Which of 13 crystals of space group C2/m comes to a minimum direct gap of 2.785 eV, within 0.100 eV, was determined through successive PBE calculations in Quantum ESPRESSO, one candidate per run.

The candidates and their formation energy, as known from earlier calculations, are set out below.

```
candidate   formation energy (eV/atom)
LaTaPb2O6                      −2.3054
Al2Ga2SiO8                     −2.4394
Pb6Te5Se                       −0.4343
BiSbTe2S                       −0.1782
Ge2N2O                         −0.4004
Ba2TaBiO6                      −2.5231
Cu7AgO4                        −0.3620
Pb2SO5                         −1.3928
Li2AgBr3                       −1.1970
Sc2Ga2SiO8                     −2.6286
Sc4BN5                         −1.1278
YScIn2N4                       −0.7340
CaV2O6                         −2.6354
```

In earlier results for crystals of space group C2/m, the minimum direct gap mostly falls as the formation energy rises, and this relation guided which candidate came next. The initial candidate, LaTaPb2O6, has a calculated minimum direct gap of 2.082 eV. Too low a value calls for a lower formation energy, so CaV2O6, with −2.6354 eV/atom, follows and gives 2.810 eV. This crystal is therefore the one that was sought, and the search ended there.